The aim is to find which of 14 crystals of space group P3m1 that contain platinum has a mean nearest-neighbour distance of 2.49 Å, to within 0.01 Å. The mean nearest-neighbour distance is calculated for one candidate at a time with PBEsol in VASP 6.6.1. The mean atomic mass is already known for every candidate and is listed below.

| candidate | mean atomic mass (u) |
|---|---|
| CoPdPt | 120.14 |
| La2Al3Ga3PdPt3 | 104.97 |
| Fe2PdPt | 103.30 |
| CoCu2Pt3 | 128.54 |
| Al6NiPt3 | 80.58 |
| CoNi4Cu2Pt | 76.98 |
| Co3Pt2Si3Ge2 | 79.65 |
| Al2CuPt2 | 101.53 |
| NiPtIr2 | 159.55 |
| NiPt2Rh | 137.94 |
| Co5Pt3SiGe3 | 93.82 |
| Al4Ni3Cu2Pt | 60.62 |
| PdPtSnSb | 135.49 |
| AlCoPt | 93.67 |

In earlier work on crystals of space group P3m1 that contain platinum, those with a higher mean atomic mass were mostly found to have a larger mean nearest-neighbour distance. Candidates are picked with this in mind.

1. The search starts with NiPt2Rh, which gives 2.59 Å.
2. With the value above the target, a candidate with a lower mean atomic mass is needed, and CoPdPt (120.14 u) gives 2.58 Å.
3. Since the result is above the target, Al2CuPt2 is chosen next for its lower mean atomic mass of 101.53 u. Its result is 2.48 Å.

That matches the target of 2.49 Å to within tolerance, so this crystal is the one sought, found after three runs.